The target is a volume per atom of 19.181 Å³ for NbWSe3S (P3m1), with a tolerance of 0.050 Å³. The setting varied is biaxial strain in the (0001) plane, and each point is calculated with PBE+D3(BJ) in VASP 6.6.1. Calculations are available only at -3, -2, -1 and 0 %.

Starting from 0 % gives 19.816 Å³. The current value is too high. It is known that stretching a crystal usually gives it more volume. Accordingly, -1 % comes next and yields 19.491 Å³. A straight line through the last two runs reaches the target at about -2.0 %. The nearest available setting is -2 %, which gives 19.177 Å³. With the result this close to 19.181 Å³, within the tolerance, no further runs are needed. The search took three runs.